At which share of S replaced by Te does the mean nearest-neighbour distance of PbS (rock salt) come to 3.1339 Å, to within 0.0100 Å? This question is addressed through r2SCAN calculations carried out in VASP. The runs are restricted to 0, 25, 50, 75 and 100 %, and no other settings are available.

The initial run was made at 100 % and produced 3.2618 Å. The first run used the setting at one end of the range, and its value came out too high. That leaves only the settings on one side, so 50 % is tried next. It gives 3.1373 Å. The search is therefore complete, having required two runs in total.